## Selecting one of the crystals that contain indium by its band gap

The search looks among 13 crystals that contain indium for one with a band gap of 2.82 eV, within 0.06 eV. Each candidate is calculated in turn with LAK in VASP 6.6.1. The crystal structures had been relaxed with r2SCAN before these calculations.

The mean atomic mass is already available for each candidate. It is shown in the table.

```
candidate          mean atomic mass (u)
InSiPb (P6_3/mmc)                 116.7
In3SbAsP (Imm2)                    95.4
Al2InBN4 (Cm)                      29.5
AlIn7AsP7 (Pm)                     70.2
GaInAsN (Pmc2_1)                   68.4
In4Ni3Ag (P4/mmm)                  92.9
ScZrInC (P-6m2)                    65.8
ScInGeO (R-3m)                     62.1
AlInBi2 (R3m)                     139.9
Al2InBAs4 (Cm)                     59.9
AlGaIn2N4 (P3m1)                   47.8
In4Au (Ccce)                      131.2
Al2InBP4 (Cm)                      37.9
```

For crystals that contain indium, earlier results link a higher mean atomic mass with a smaller band gap in most cases. The choice of the next candidate followed this rule. First, ScInGeO is tried. It gives a band gap of 0.00 eV. The result is too low. The next crystal, Al2InBP4, has a lower mean atomic mass of 37.9 u. It yields 1.03 eV. The result is below the target. So the next candidate has a lower mean atomic mass: Al2InBN4, at 29.5 u. It gives 2.85 eV. This crystal is the one sought. The search needed three runs in total.